I searched 8 crystals of space group I-42d for an effective electron mass of 0.840 mₑ, with a tolerance of 0.020 mₑ, calculating one candidate at a time with LDA in Quantum ESPRESSO.

For each candidate, the minimum direct gap is known from earlier calculations and is shown below.

| candidate | minimum direct gap (eV) |
|---|---|
| MgGeN2 | 2.83 |
| CO2 | 8.01 |
| SiO2 | 5.79 |
| LiGaTe2 | 1.78 |
| GeO2 | 4.10 |
| CuPN2 | 2.09 |
| NaPN2 | 4.81 |
| LiPN2 | 4.42 |

Among crystals of space group I-42d, a larger minimum direct gap has mostly gone with a larger effective electron mass in earlier results. I relied on that when picking candidates. First I calculated CO2 and got 0.873 mₑ. Since the value is too high, the next choice is NaPN2, whose minimum direct gap is smaller at 4.81 eV. The result is 0.838 mₑ. So this is the crystal I was looking for.